The exercise asked which of 8 crystals of the Cu3Au type had a bulk modulus of 61 GPa, within 6 GPa. The bulk modulus was calculated with SevenNet-0 in SevenNet, one candidate at a time. Before the search, we gathered the volume per atom of each candidate from earlier calculations:

| candidate | volume per atom (Å³) |
|---|---|
| YPb3 | 29.26 |
| NiAg3 | 16.20 |
| TiNi3 | 11.73 |
| NiAu3 | 16.36 |
| ZrZn3 | 16.84 |
| Ni3Sn | 12.95 |
| NiCu3 | 11.57 |
| FeCo3 | 11.20 |

Earlier data on crystals of the Cu3Au type showed a larger volume per atom mostly paired with a lower bulk modulus. The next candidate was chosen with this in mind. A first run was made for NiAu3, giving 145 GPa. Being too high, the result led to the choice of YPb3, a crystal with a larger volume per atom of 29.26 Å³, which yielded 50 GPa. The last value fell short of the target, so ZrZn3, with its smaller volume per atom of 16.84 Å³, was calculated next, giving 104 GPa. The search was closed after three runs. Based on what had been computed and on the rule that steered the choice of candidates, a volume per atom between 16.84 Å³ and 29.26 Å³ was expected for the wanted crystal. No untried candidate fell between those bounds. The result nearest to the goal was 50 GPa, obtained for YPb3.